Finding the strain along [11-20] under uniaxial stress that gives MoSe2 (R3m) a chosen density

For MoSe2 (R3m), we look for the strain along [11-20] under uniaxial stress at which the density comes to 6.95 g/cm³, within 0.01 g/cm³. Each run is a calculation with r2SCAN+D3(BJ) in the unnamed code. Calculations are available only at the following settings: -3, -2, -1 and 0 %.

At -1 %, the first calculation gives 6.91 g/cm³. The value so far is too low. Since stretching a crystal usually lowers its density, the next setting should lie on the side this indicates, so we try -2 %. It gives 6.95 g/cm³. That is close enough to 6.95 g/cm³, and the search stops after two runs.